Which of 12 crystals that contain palladium has a maximum zone-centre phonon frequency without LO shift of 420.7 cm⁻¹, within 8.0 cm⁻¹? To find out, the maximum zone-centre phonon frequency without LO shift is calculated with MACE-MPA-0 in MACE, one candidate at a time. The table shows the mean nearest-neighbour distance for every candidate, taken from earlier calculations.

| candidate | mean nearest-neighbour distance (Å) |
|---|---|
| MgPdO2 (R-3m) | 2.17 |
| PdSiGe (P4/nmm) | 2.57 |
| ScTaGa2Pd2 (Pmc2_1) | 2.60 |
| Ni5Pd2Pt (Cmmm) | 2.58 |
| Fe2Pd3Pt3 (P4mm) | 2.75 |
| Au2PdSn (Heusler) | 2.89 |
| CrNiPdPt (P2/m) | 2.67 |
| Ag3Pd (I4/mmm) | 2.89 |
| PdPtGe2 (P4mm) | 2.55 |
| Pd2Ru3Si3Ge2 (Cmmm) | 2.57 |
| Co5Pd3 (P-6m2) | 2.52 |
| Co2PdPt (Pmmm) | 2.66 |

Within crystals that contain palladium, earlier results link a larger mean nearest-neighbour distance to a lower maximum zone-centre phonon frequency without LO shift in most cases. That link steers the choice.

For Fe2Pd3Pt3, the first candidate, the result is 206.1 cm⁻¹.

The result is too low. Aiming higher, we pick a candidate with a smaller mean nearest-neighbour distance, namely MgPdO2 with 2.17 Å, and obtain 420.4 cm⁻¹.

The value lies within the tolerance, which makes this crystal the answer to the search.